**Screening crystals that contain germanium for a chosen band gap**

This section searches 10 crystals that contain germanium for a band gap of 2.824 eV, within 0.200 eV. Each candidate is calculated in turn with HSE06 in the unnamed code. Before these calculations, all structures were relaxed with PBE. Each candidate appears below with its known mean atomic mass.

```
candidate     structure  mean atomic mass (u)
Ge3As4            Fd-3m                    74
GeF2           P4_12_12                    37
MgTiGeSnO6           R3                    36
GeSn5C4             I-4                    71
Ge2SnO6              C2                    40
SiGe3             P-4m2                    61
ZrSiGe2O8          Amm2                    33
Zr2Ge2SO           P4mm                    63
SiGe        zinc blende                    50
Si5Ge              Amm2                    36
```

For crystals that contain germanium, earlier results link mean atomic mass and band gap. A higher value of one mostly comes with a lower value of the other. The choice of candidates follows this. A first calculation for SiGe yields a band gap of 1.162 eV. This is below the target. The next crystal is MgTiGeSnO6, whose mean atomic mass of 36 u is lower. It gives 2.301 eV. The value is below the target. The next candidate should have a lower mean atomic mass. ZrSiGe2O8 has 33 u, and it gives 2.809 eV. This is within the tolerance. This crystal is the one sought.